## Choice of biaxial strain in the (0001) plane for a target volume per atom in Nb3VSe4S4 (P-3m1)

Problem: at which biaxial strain in the (0001) plane does the volume per atom of Nb3VSe4S4 (P-3m1) reach 18.699 Å³, within 0.050 Å³? Calculations with PBE+D3(BJ) in GPAW answer this. Admissible settings: -2, -1, 0, +1 and +2 %. No intermediate values can be computed.

First run: +2 %, result 19.531 Å³. The current result is too high. It is known that stretching a crystal usually gives it more volume. The search therefore moves to 0 %, which yields 18.993 Å³. A straight line through the last two runs reaches the target at about -1.1 %. The nearest available setting is -1 %, which gives 18.717 Å³. This meets the target 18.699 Å³ within the tolerance. The search ends, having taken three runs.